Finding the share of Bi replaced by Sb at which Bi4PClO4 (C2/m) reaches a target density

The question is at which share of Bi replaced by Sb the density of Bi4PClO4 (C2/m) reaches 7.469 g/cm³, within 0.100 g/cm³. This can be answered with calculations using PBE in SIESTA. The set of settings is fixed at 0, 25, 50, 75 and 100 %, and runs outside that set are not possible.

The first calculation is at 75 % and yields 6.281 g/cm³. Too low so far. To see which way the value moves, a second run at 100 % is needed, and it gives 5.644 g/cm³. Fitting a straight line to the last two runs gives roughly 28 %. Taking the nearest available setting, 25 %, the result is 7.493 g/cm³. That falls within the tolerance around the target, which ends the search.